The effective hole mass of 13 crystals that contain magnesium is calculated one candidate at a time, with PBE in SIESTA, until one reaches 0.52 mₑ within 0.06 mₑ.

The table gives the band gap of every candidate from earlier calculations.

| candidate | structure | band gap (eV) |
|---|---|---|
| CsMgF3 | cubic perovskite | 6.6 |
| MgZn2GeO4 | P-42m | 1.2 |
| Mg3SnPb2Se3S3 | Cm | 0.8 |
| MgSiSb2 | Pna2_1 | 0.8 |
| MgCdHg2Te4 | Pm | 0.3 |
| LuMgScO4 | I4mm | 2.6 |
| MgZnAl4Se8 | F-43m | 1.6 |
| MgTi2ZnO6 | Cm | 3.2 |
| Mg2Hg2SeS3 | R3m | 0.8 |
| MgZn2CdO4 | Pm | 0.9 |
| Mg3ZnSi2Ge2N8 | P1 | 2.9 |
| Mg6Zn3CdO10 | Pm | 2.3 |
| Mg4TeSe3 | P-43m | 2.2 |

Among crystals that contain magnesium, those with a larger band gap have mostly had a larger effective hole mass in earlier results, and the search uses this. The first candidate is Mg2Hg2SeS3, with an effective hole mass of 0.29 mₑ. The value falls short of the target, so the next candidate has a larger band gap. MgZnAl4Se8, at 1.6 eV, gives 0.60 mₑ. Drawing a straight line through the two most recent results points to a band gap of roughly 1.4 eV. Among the candidates left, MgZn2GeO4 lies closest, at 1.2 eV, and its calculation returned 1.86 mₑ. Contrary to the rule of thumb, the result for MgZn2GeO4 moved away from the target, which shows that band gap is not all that counts. Since the value is above the target, the next choice is MgZn2CdO4, whose band gap is smaller at 0.9 eV. The result is 0.57 mₑ. The result is within the tolerance. This crystal is the one sought, found after four runs.